## Screening crystals of space group P4/nmm for a target volume per atom

Among 14 crystals of space group P4/nmm, a crystal with a volume per atom of 28.63 Å³, within 0.80 Å³, was sought. Candidates were calculated one after another using r2SCAN+rVV10 in the unnamed code.

Each candidate is listed below with its mean atomic mass, which was known before the search.

```
candidate,mean atomic mass (u)
AgPbSeBr,118.5
TiCu,55.7
KLaTiO4,41.4
ZrCuGe2,75.0
LaBiSe2O,104.4
PbSe,143.1
AgPbSBr,106.8
NiRuGe,77.5
ZrCoGe2,73.9
LaPbO,120.7
AgPbBrO,102.7
InBi,161.9
MgO,20.2
SrSnBr4,87.7
```

The choice was guided by earlier results for crystals of space group P4/nmm: in most of them, a higher mean atomic mass came with a larger volume per atom.

MgO was calculated first and gave 15.52 Å³. The value was too low. The search moved to a higher mean atomic mass with NiRuGe (77.5 u), which gave 13.01 Å³. The result for NiRuGe did not follow the rule of thumb and moved away from the target. Mean atomic mass was evidently not all that mattered, and further candidates were calculated. Since the last result fell short of the target, PbSe was tried next, as its mean atomic mass of 143.1 u was higher. It gave 28.37 Å³. This crystal was within the tolerance of the target, and the search ended after three runs.